### In2SiGeO7 (Cm): finding the biaxial strain in the (100) plane that gives a chosen minimum direct gap

I looked for the biaxial strain in the (100) plane at which the minimum direct gap of In2SiGeO7 (Cm) hits 2.149 eV (tolerance 0.010 eV), using PBEsol+D3(BJ) in SIESTA. The structures were relaxed with PBE beforehand. Runs are only available at -1.5, -0.75, 0, +0.75 and +1.5 %.

Starting at 0 %: 2.055 eV.

Too low. With one point the direction is unclear, so a second run at −1.5 % gives 2.147 eV. That is close enough, so the search stops after two runs.